The task is to find the strain along [110] under uniaxial stress at which Ba2SnO4 (I4/mmm) has a median optical transition energy of 8.022 eV, to within 0.007 eV. Calculations with PBEsol, run in VASP, are used for this. The setting can take only the values -1, 0, +1 and +2 %, and each run uses one of these.

At 0 %, the starting point, the result is 8.121 eV.

This is too high. One run does not show which direction to take, so a second run is made at +1 %, giving 8.074 eV.

The last two results, joined by a straight line, meet the target at about +2.1 %. At +2 %, the available setting closest to this, the result is 8.026 eV.

This agrees with the target of 8.022 eV to within the tolerance, which ends the search after three runs.